Using VASP 6.6.1 with HSE06, I determine at which biaxial strain in the (100) plane the strain normal to the plane of AlAgS2 (I-42d) is 2.468 %, to within 0.300 %. My calculations are restricted to the settings -2, -1, +1 and +2 %, so I cannot evaluate any value in between.

The first run, at +1 %, gives −1.293 %. The last run left the value too low. Given that a crystal that is stretched in a plane usually gets thinner across it, the next setting should be −2 %. With it I get 2.506 %. That meets the target of 2.468 % within the tolerance, and the search ends after two runs. Interpolated between the runs, the value of exactly 2.468 % lies at about −1.97 %.